Selecting from crystals that contain strontium a crystal with a chosen effective hole mass

Which of 15 crystals that contain strontium reaches an effective hole mass of 0.7 mₑ, within 0.1 mₑ, is settled by calculation. With r2SCAN in the unnamed code, the candidates are treated one at a time. For each candidate, the minimum direct gap is already known from previous calculations, and the table below gathers them.

| candidate | structure | minimum direct gap (eV) |
|---|---|---|
| Sr2Au2SeSF2 | P4mm | 0.68 |
| SrSnO3 | P6_3mc | 3.04 |
| Sr2NbBiO6 | Amm2 | 3.84 |
| SrCaCd4As4 | C2/m | 0.70 |
| Sr2MgSb2 | Cmc2_1 | 1.48 |
| SrCaO4 | I422 | 3.67 |
| SrCeO3 | P3m1 | 2.28 |
| Ba4SrO5 | I4/m | 2.53 |
| Sr6TiO8 | Fm-3m | 3.79 |
| SrMoTeO6 | P312 | 1.39 |
| SrTiAl2O6 | I-42m | 1.98 |
| SrHf2PbO6 | Imm2 | 4.17 |
| SrZn2O3 | Immm | 2.53 |
| SrCu2SiS4 | I-42m | 1.72 |
| Sr3TaIn3Si2O14 | P321 | 3.67 |

In earlier results for crystals that contain strontium, the crystals whose minimum direct gap is larger mostly have an effective hole mass that is larger. This trend guides the choice. For SrSnO3, the first candidate, the calculation gives an effective hole mass of 2.0 mₑ. To bring the value down, we move to a smaller minimum direct gap and take Sr2MgSb2, at 1.48 eV. The calculation gives 0.3 mₑ. The two latest results, taken on a straight line, point to a minimum direct gap of roughly 1.85 eV. We choose SrTiAl2O6, whose minimum direct gap of 1.98 eV is the nearest remaining, and obtain 1.1 mₑ. Joining the last two results by a straight line, we expect the target at a minimum direct gap of about 1.73 eV. Among those left, SrCu2SiS4 (1.72 eV) is nearest and gives 0.7 mₑ. This crystal is therefore the one we were looking for.